The mean nearest-neighbour distance as a search criterion across crystals of space group Cm

We search 11 crystals of space group Cm for a mean nearest-neighbour distance of 2.81 Å. The tolerance is 0.02 Å. Candidates are calculated one after the other with PBE+D3(BJ) in VASP 6.6.1.

For each candidate, the known mean atomic mass is given below.

```
candidate    mean atomic mass (u)
GaIn5Te2Se4                101.24
InSb3Te5Se                 119.71
Ga5InSe6                    78.11
Sb4As3I3                   109.25
Pt2SnSe5S                  103.98
Hf2Sn2Se5S3                 90.45
NbVAs2Br2                   75.58
As4P3Br3                    63.23
TiMoS4                      45.34
MgZn2Si3N6                  26.95
VSnSeS3                     57.47
```

In earlier results for crystals of space group Cm, a larger mean nearest-neighbour distance mostly comes with a higher mean atomic mass. Candidates are chosen with this in mind.

1. The first candidate is Ga5InSe6. Its mean nearest-neighbour distance comes out at 2.48 Å.
2. Below the target, the search moves to a higher mean atomic mass and takes Sb4As3I3 (109.25 u). This gives 2.85 Å.
3. The last two results suggest, by a linear estimate, a mean atomic mass of about 105.88 u. Pt2SnSe5S is closest among those left, at 103.98 u. It yields 2.51 Å.

The search ended without a match. The results so far and the search rule place the wanted mean atomic mass between 103.98 u and 109.25 u. No untried candidate falls in that range. The closest result was that of Sb4As3I3, at 2.85 Å.